Hf2Ti3N5 (R-3m): the biaxial strain in the (0001) plane that gives a density of 9.136 g/cm³ within 0.020 g/cm³ is sought. Each run uses PBE in VASP. The grid of settings is fixed at -1, 0, +1 and +2 %, so every run has to use one of these.

First run at 0 % gives 9.033 g/cm³. Current result: too low. Because stretching a crystal usually lowers its density, −1 % is the setting to try next. The run gives 9.148 g/cm³.

The target is met within tolerance after two runs. No further runs. An interpolation puts exactly 9.136 g/cm³ at roughly −0.90 %.